This section records a search among 9 crystals of space group P3m1 for one with a bulk modulus of 52 GPa, with a tolerance of 2 GPa. Candidates are calculated one after another with PBE using VASP 6.6.1.

The table below gives the mean nearest-neighbour distance of each candidate, taken from earlier calculations.

\begin{tabular}{lr}
\hline
candidate & mean nearest-neighbour distance (Å) \\
\hline
Zn6Te2Se3S & 2.48 \\
MgCd3O4 & 2.14 \\
Si4GeSn & 2.42 \\
SiSn2 & 2.65 \\
In3As2P & 2.63 \\
Cd2TeSe & 2.73 \\
MgZn2Hg3S6 & 2.45 \\
B3P2N & 1.78 \\
SrZnAlSi2 & 2.66 \\
\hline
\end{tabular}

The choice is guided by earlier results for crystals of space group P3m1: within that group, those with a larger mean nearest-neighbour distance mostly show a lower bulk modulus. Beginning with Cd2TeSe, the result is 39 GPa. The value is too low. A crystal with a smaller mean nearest-neighbour distance is taken next, SiSn2 (2.65 Å), and gives 47 GPa. A linear estimate based on the last two results puts the required mean nearest-neighbour distance at about 2.60 Å. The nearest candidate left is In3As2P, with 2.63 Å, and the calculation gives 52 GPa. This is the crystal sought, as its value is close enough to 52 GPa.